### Tuning the minimum direct gap of WO2F2 (Pmc2_1) by biaxial strain in the (100) plane

Target: a minimum direct gap of 4.39 eV for WO2F2 (Pmc2_1), within 0.03 eV. Setting: biaxial strain in the (100) plane. Method: HSE06@PBE in GPAW 26.7.0. The crystal structures were relaxed with rev-vdW-DF2 beforehand. Calculations are available only at -2, -1, 0, +1 and +2 %.

At 0 %, the result is 4.68 eV. Too high so far. With one run, the way is unclear. We test +2 %, which gives 4.98 eV.

The last two runs suggest, by a straight line, about −1.9 %. The closest setting we can use is −2 %. It yields 4.39 eV. This value is close enough to 4.39 eV. The search is complete after three runs.